Goal: a shear modulus of 25.81 GPa, with a tolerance of 4.00 GPa. Candidates: 16 crystals of three elements. Method: SevenNet-0 in SevenNet 0.13.0, one crystal per run.

Earlier calculations give the mean nearest-neighbour distance of each candidate:

| candidate | structure | mean nearest-neighbour distance (Å) |
|---|---|---|
| AlCoNi | P3m1 | 2.4502 |
| Li2ZnGe | Cmcm | 2.5661 |
| Co6WMo | P4/mmm | 2.5414 |
| In2SiO5 | Pnma | 1.8063 |
| VNiPt | Imm2 | 2.5981 |
| Mg5CuO6 | C2/m | 2.0694 |
| NaPd4Sb2 | R-3m | 2.7389 |
| AlAuSe2 | P6_3/mmc | 2.4774 |
| Ta5MoC6 | C2/m | 2.2114 |
| Li3SbO4 | I4/mmm | 2.0330 |
| Fe2NiPt | R-3m | 2.5503 |
| HfMo3N4 | P2/m | 2.1888 |
| ZnGeAs2 | R3m | 2.4531 |
| ZrAu7Pt | Imm2 | 2.8280 |
| AlCuAg | half-Heusler | 2.5720 |
| CoNi2Cu | Pmm2 | 2.4505 |

In earlier results on crystals of three elements, mean nearest-neighbour distances and shear moduli mostly move in opposite directions: a larger mean nearest-neighbour distance, a lower shear modulus. That guides the choice.

Li3SbO4 comes first, with a shear modulus of 69.22 GPa.

Above target, so AlCoNi is chosen for its larger mean nearest-neighbour distance of 2.4502 Å. It yields 57.70 GPa.

The last result is above the target, so the search moves to a larger mean nearest-neighbour distance. NaPd4Sb2, with 2.7389 Å, gives 12.70 GPa.

Linear estimate from the last two results: a mean nearest-neighbour distance near 2.6548 Å. Of the remaining candidates, VNiPt, at 2.5981 Å, comes nearest. Result: 49.20 GPa.

No match was found. Given the rule that guided the search and the values found so far, the mean nearest-neighbour distance of the wanted crystal should fall between 2.5981 Å and 2.7389 Å. Every untried candidate lies outside that range. The nearest value came from NaPd4Sb2, at 12.70 GPa.